Matching a target band gap among crystals of space group P-1

Among 11 crystals of space group P-1, one with a band gap of 1.7 eV, within 0.1 eV, was sought. Candidates were calculated one after another with r2SCAN+rVV10, using VASP 6.6.1. Before these calculations, all structures had been relaxed with r2SCAN. Each candidate's mean atomic mass had been known before the search and is given here.

```
candidate       mean atomic mass (u)
Sc6Al3Ga2InN12                  32.2
Mg2ZnCoF8                       27.1
In2PO5                          42.6
Al2PO5                          20.6
TiWMoSnS8                       58.6
Sc6Al3GaIn2N12                  34.1
ZrHfGe2O8                       45.2
LaB2BrO4                        38.1
MgZn2CoF8                       30.5
LiHC2O2                         10.7
Li4SeSO8                        19.1
```

The search was guided by a trend seen earlier for crystals of space group P-1: where the mean atomic mass was higher, the band gap was mostly smaller.

The first candidate was LiHC2O2, whose band gap came out as 3.5 eV. The value lay above the target, so Mg2ZnCoF8, with a higher mean atomic mass (27.1 u), followed. It gave 1.9 eV. A straight line through the last two results put the target at a mean atomic mass of about 29.2 u. Of the remaining candidates, MgZn2CoF8 came nearest, at 30.5 u, and it gave 1.9 eV. To bring the value down, Sc6Al3Ga2InN12 was calculated next, its mean atomic mass being 32.2 u and thus higher. The result was 1.7 eV. This crystal matched the target of 1.7 eV, and the search was ended after four runs.